Goal: among 15 crystals of space group Pm that contain nitrogen, a crystal with a band gap of 0.80 eV (within 0.10 eV). Each candidate was run singly with LDA in GPAW. The crystal structures had been relaxed with PBE before these calculations. Before the runs, the mean atomic mass of all candidates was available, as follows.

| candidate | mean atomic mass (u) |
|---|---|
| Al3In2B3N8 | 28.4 |
| Hf2Ti3Mo3N8 | 56.3 |
| AlGa3In2N6 | 45.8 |
| Al3In2As3N8 | 40.5 |
| MgPt3N3F3 | 70.9 |
| AlGaB2N4 | 21.8 |
| AlB5Sb3N3 | 40.7 |
| ZrSi5N8 | 24.6 |
| Si2GeN4 | 26.4 |
| Al3InN4 | 31.5 |
| MgPd2PtN3F3 | 53.1 |
| SiGePbN4 | 52.0 |
| Zr2Si2GeSnN8 | 38.7 |
| Al5InN6 | 27.8 |
| ScAlGa2N4 | 33.4 |

Previous results for crystals of space group Pm that contain nitrogen had shown that the band gap was mostly smaller where the mean atomic mass was higher. This was used to pick candidates. The search began with SiGePbN4. Result: 0.46 eV. Since the value was too low, the next candidate needed a lower mean atomic mass. AlGa3In2N6, at 45.8 u, was run and gave 0.59 eV. Fitting a straight line to the last two results pointed to a mean atomic mass of about 35.8 u. Next was ScAlGa2N4, with 33.4 u, the nearest available. Result: 2.63 eV. A straight line through the last two results put the target at a mean atomic mass of about 44.5 u. Of those left, AlB5Sb3N3 came nearest (40.7 u) and gave 0.00 eV. From a straight line through the last two points, the target lay at a mean atomic mass of about 38.5 u. Zr2Si2GeSnN8, at 38.7 u, was the closest match left, and it gave 1.73 eV. Since the value was too high, the next candidate needed a higher mean atomic mass. Al3In2As3N8, at 40.5 u, was run and gave 0.75 eV. The value fell within the tolerance, so the search ended with this crystal.